The question is at which biaxial strain in the (0001) plane the static permittivity of GaAlN2 (R-3m) reaches 27.6, within 0.6. I answer it with PBEsol calculations in VASP. My runs are limited to -2, -1, 0, +1 and +2 %.

At 0 % the result is 30.1. The value is above the target. With only one point I cannot tell which way to move, so I ran a second calculation at -2 %, which gives 25.2. A straight line through the last two runs reaches the target at about -1.0 %. The nearest available setting is -1 %, which gives 27.4. That meets the target within tolerance. I ended the search after three runs.

All runs from the steps above appear below in chronological order.

```
strain (%)  static relative permittivity
0                                   30.1
-2                                  25.2
-1                                  27.4
```